The goal is to find, among 9 crystals that contain lanthanum, one with a band gap of 1.48 eV ± 0.20 eV. Each candidate is calculated with r2SCAN+rVV10 in the unnamed code. The mean atomic mass of each candidate is already known:

```
candidate	structure	mean atomic mass (u)
LaN	P6_3mc	76.46
LaAgS2	R-3m	77.72
LaTe	rock salt	133.25
La2O3	Ia-3	65.16
LaSi	Pnma	83.50
La2O3	P-3m1	65.16
LaF3	P6_3/mmc	48.98
La2S3	Pnma	74.80
La2PI2	P-3m1	112.52
```

The choice of candidate follows a trend seen in earlier results for crystals that contain lanthanum: a higher mean atomic mass mostly comes with a smaller band gap.

We start with La2O3 (Ia-3). Its band gap comes out as 3.78 eV. Too high. The next candidate, LaSi, has a higher mean atomic mass of 83.50 u and gives 0.00 eV. The last two results, on a straight line, reach the target at a mean atomic mass of about 76.32 u. We take LaN (76.46 u), the nearest remaining, and get 1.40 eV. This crystal matches the target of 1.48 eV, and the search ends after three runs.